Which of 12 crystals that contain niobium has a density of 6.52 g/cm³, within 0.20 g/cm³? To answer this, the density is calculated for one candidate at a time with SevenNet-0 in SevenNet 0.13.0. Known values of the mean atomic mass for all candidates appear in the table below.

```
candidate    structure  mean atomic mass (u)
Nb3VC4           Pm-3m                 47.21
NbSi5C6           P3m1                 25.45
HfNbN2              C2                 74.85
LiNbS2           P-6m2                 40.99
ZrNbSi4           Amm2                 49.41
K3TaNb2O9           Cm                 41.87
NbV5Ni2          P-4m2                 58.13
TaNb2Al7Cu2         Cm                 56.89
TaNb3CN3          P3m1                 64.21
NbSi2BiO8        I-4m2                 40.50
Ti2NbN3          P-3m1                 38.44
Mg2ScNbO6       P4/mmm                 28.25
```

Guided by earlier results for crystals that contain niobium, in which a higher mean atomic mass mostly came with a higher density, the search picks its candidates accordingly.

For the first candidate, Mg2ScNbO6, the density comes out as 3.66 g/cm³.

Because the last result is too low, TaNb3CN3 is chosen next for its higher mean atomic mass, 64.21 u. It yields 7.80 g/cm³.

The last two results, on a straight line, point to a mean atomic mass near 53.09 u. Among the candidates not yet calculated, ZrNbSi4 (49.41 u) lies nearest and gives 5.10 g/cm³.

Joining the last two results by a straight line gives a mean atomic mass of roughly 57.19 u for the target. With a mean atomic mass of 56.89 u, TaNb2Al7Cu2 is the closest of those left, and its result is 6.09 g/cm³.

From a straight line through the two latest points, a mean atomic mass of about 60.14 u is expected to meet the target. Next comes NbV5Ni2, whose mean atomic mass of 58.13 u is the closest available, with a result of 7.14 g/cm³.

The search ended without a match. Based on the results gathered and the rule that guided the search, the wanted crystal was expected to have a mean atomic mass between 56.89 u and 58.13 u, yet none of the untried candidates fell within that range. The closest result was that of TaNb2Al7Cu2, at 6.09 g/cm³.